Using the unnamed code with r2SCAN, we screen 16 crystals that contain tantalum one by one for a formation energy of −0.69 eV/atom within 0.10 eV/atom.

Previously calculated mean nearest-neighbour distances of the candidates are given below.

| candidate | mean nearest-neighbour distance (Å) |
|---|---|
| TiTa2Nb2N5 (I4/mmm) | 2.144 |
| Ta2NbGe3 (P-3m1) | 2.614 |
| Ta2P3 (P-6m2) | 2.367 |
| TiTaSi2 (R-3m) | 2.545 |
| TiTaAl4 (Amm2) | 2.716 |
| YTa3O9 (Pnma) | 1.990 |
| TaC (rock salt) | 2.231 |
| TaSnS2 (P6_3/mmc) | 2.559 |
| RbLiTa2O6 (R32) | 2.116 |
| TaNbV2O10 (Pm) | 1.768 |
| TiTa2W (Heusler) | 2.809 |
| TaNbW2 (P4/mmm) | 2.794 |
| TiTaNbC3 (I4mm) | 2.173 |
| Hf3TaN4 (P4/mmm) | 2.224 |
| TaMoSi (Fmmm) | 2.561 |
| Ta2CuRu (Cmmm) | 2.747 |

Earlier results for crystals that contain tantalum show that a larger mean nearest-neighbour distance mostly goes with a higher formation energy, which guides the choice.

TaMoSi is tried first, with a formation energy of −0.44 eV/atom. Too high. A smaller mean nearest-neighbour distance is needed, so TiTaSi2 (mean nearest-neighbour distance 2.545 Å) is calculated, giving −0.28 eV/atom. Against the rule of thumb, the value for TiTaSi2 moved away from the target. The mean nearest-neighbour distance is therefore only a partial guide, and the search proceeds. To lower the result, the next candidate has a smaller mean nearest-neighbour distance: Ta2P3 at 2.367 Å, yielding −0.72 eV/atom. The search stops here: this is the crystal sought.